At what strain along [11-20] under uniaxial stress does the mean nearest-neighbour distance of MgTe (wurtzite) come to 2.789 Å, within 0.001 Å? This is answered by calculations with r2SCAN, carried out in the unnamed plane-wave code. The settings covered by the runs are -3, -2, -1 and 0 %. No other settings can be checked with this data.

The first setting tried is 0 %, and the result is 2.799 Å. At this point the value is too high. The search continues on the side given by the fact that stretching a crystal usually moves its atoms apart, which leads to −1 % and a result of 2.794 Å. From a straight line through the last two points, the target lies at about −2.0 %. The run at −2 %, which is closest to that, gives 2.788 Å. The result is within the tolerance, so the search stops here.